ZnS (zinc blende): locating the biaxial strain in the (001) plane that yields a chosen density

This entry records a search for the biaxial strain in the (001) plane at which ZnS (zinc blende) has a density of 4.075 g/cm³, to within 0.007 g/cm³. All runs use Stillinger-Weber in LAMMPS 22 Jul 2025. It should be recorded that runs were possible at -1.2, 0, +1.2 and +2.4 % and at no other settings.

At 0 %, the result was 4.097 g/cm³.
It is known that stretching a crystal usually lowers its density. As the present value is too high, the search moved to +1.2 %, which gave 4.060 g/cm³.
The target of 4.075 g/cm³ is bracketed by the results for 0 % and +1.2 %, which are neighbours among the available settings. Both miss the tolerance, so no setting is accepted. The result for +1.2 % is the closest, at 4.060 g/cm³. By linear interpolation the target would be reached at about +0.7 %.